## Setting the density of TaRu3 (Cu3Au type) with the strain along [110] under uniaxial stress: a worked example

Our task concerns TaRu3 (Cu3Au type). We look for the strain along [110] under uniaxial stress at which its density is 13.880 g/cm³, within 0.006 g/cm³. The calculations use vdW-DF-C09 and run in SIESTA 5.4.2. Only the following settings can be chosen for a run: 0, +0.5, +1 and +1.5 %.

First we try 0 %. We obtain 13.950 g/cm³. The current value is too high. Here the physics helps, since stretching a crystal usually lowers its density. The next setting is therefore +1 %. It gives 13.893 g/cm³. The direction was correct, but the step was too small. So we try +1.5 %. The result is 13.864 g/cm³. We are left with two neighbouring settings, +1 % and +1.5 %. Their results enclose the target, 13.880 g/cm³. Still, neither is close enough. The best we have is +1 %, which gives 13.893 g/cm³. A linear estimate puts the target at about +1.22 %.